This experiment searches 8 crystals that contain indium for a minimum direct gap of 2.1 eV, with a tolerance of 0.1 eV. The minimum direct gap of each candidate is obtained separately with RPBE in PySCF. Before these calculations, all structures were relaxed with PBE. Already available for all candidates is the mean atomic mass, tabulated below.

| candidate | structure | mean atomic mass (u) |
|---|---|---|
| YScInN3 | P3m1 | 48.5 |
| Al3Ga2InN6 | P3m1 | 34.9 |
| Al2InN3 | Cmc2_1 | 35.1 |
| Sc2InN3 | P-3m1 | 41.1 |
| Al4GaInSb6 | P3m1 | 85.3 |
| AlInSbP | Pmm2 | 73.6 |
| YAlInN3 | P3m1 | 45.5 |
| AlIn3N4 | P3m1 | 53.4 |

Earlier work on crystals that contain indium shows that a higher mean atomic mass is mostly found together with a smaller minimum direct gap, and this is used to direct the search. Candidate 1: YAlInN3. Result: 1.9 eV. Below target. Next: Sc2InN3, lower mean atomic mass (41.1 u). Result: 2.2 eV. That identifies the crystal in question, and the search stops here.